Which of 13 crystals of three elements has a maximum zone-centre phonon frequency without LO shift of 1016 cm⁻¹, within 20 cm⁻¹? Candidates are calculated one by one with optB88-vdW in CP2K 2026.2. Known from earlier calculations, the mean nearest-neighbour distance values of the candidates are as follows.

| candidate | mean nearest-neighbour distance (Å) |
|---|---|
| InBSb2 (R3m) | 2.47 |
| SiGeO4 (Cmmm) | 1.82 |
| HfWSe4 (Cm) | 2.60 |
| In3As2P (I-4m2) | 2.65 |
| PdPtSi2 (P2_1/m) | 2.45 |
| AuBiCl4 (C2/m) | 2.74 |
| CdGeP2 (I-42d) | 2.43 |
| GaBN2 (P3m1) | 1.66 |
| Li2AlPt (F-43m) | 2.62 |
| NbMoN2 (P-6m2) | 2.21 |
| CsBiS2 (R-3m) | 3.05 |
| AlCuO2 (R-3m) | 1.91 |
| Al2NiPt (P4/mmm) | 2.56 |

Earlier results for crystals of three elements show that a larger mean nearest-neighbour distance mostly goes with a lower maximum zone-centre phonon frequency without LO shift. This guides the choice.

In3As2P comes first, with a maximum zone-centre phonon frequency without LO shift of 286 cm⁻¹. Too low. A crystal with a smaller mean nearest-neighbour distance comes next: GaBN2, at 1.66 Å. It gives 1028 cm⁻¹. This is the crystal that was looked for.